**The strain along [0001] under uniaxial stress at which LiGa2AgO4 (P3m1) reaches a target volume per atom**

For LiGa2AgO4 (P3m1), we search for the strain along [0001] under uniaxial stress at which the volume per atom equals 11.87 Å³ within 0.01 Å³. All runs use PBEsol in VASP. The set of possible settings consists of -2.4, -1.2, 0, +1.2 and +2.4 % and nothing in between.

A first run at 0 % returns 11.99 Å³.

We know that stretching a crystal usually gives it more volume. With the current value too high, this points to -2.4 %, which yields 11.87 Å³. This meets the target: at -2.4 %, the value is 11.87 Å³, close enough to 11.87 Å³ after two runs.